One candidate at a time, the longitudinal speed of sound is calculated with MACE-MPA-0 in MACE 0.3.16 until one of 8 crystals that contain arsenic gives 4.153 km/s within 0.020 km/s. Candidates and their volume per atom from prior calculations:

```
candidate      structure  volume per atom (Å³)
LaAs           rock salt                29.836
GaNiPdAs          Pmn2_1                15.293
Al3B2Sb4As          Imm2                23.718
AlIn2SbAs2          P3m1                29.347
GaAs         zinc blende                23.628
AlIn5SbAs5            Pm                29.626
Ga3In3As4P2         C222                25.694
GaIn6As7              R3                28.852
```

Among crystals that contain arsenic, those with a larger volume per atom have mostly had a lower longitudinal speed of sound in earlier results. The choice follows this trend.

First run on AlIn5SbAs5: 3.931 km/s. Since the value is below the target, Ga3In3As4P2 follows, with its smaller volume per atom of 25.694 Å³. It gives 4.436 km/s. The last two results, joined by a straight line, place the target near a volume per atom of 27.897 Å³. Of the remaining candidates, GaIn6As7 (28.852 Å³) is closest. Result 3.951 km/s. No crystal found. The results and the search rule place the volume per atom of the wanted crystal between 25.694 Å³ and 28.852 Å³. None of the remaining untried candidates lies in that interval. Nearest value: 3.951 km/s, for GaIn6As7.